At which strain along [0001] under uniaxial stress does the volume per atom of SiC (R3m) reach 9.947 Å³, within 0.010 Å³? Calculations with Tersoff in LAMMPS can answer this. Runs were possible at a fixed set of settings only. These were -1.6, -0.8, 0, +0.8 and +1.6 %.

A first calculation at -0.8 % gives 10.019 Å³.

It is known that stretching a crystal usually gives it more volume. With the value too high, the search turns to -1.6 %. The result there is 9.953 Å³. The value is within the tolerance. No further runs are needed.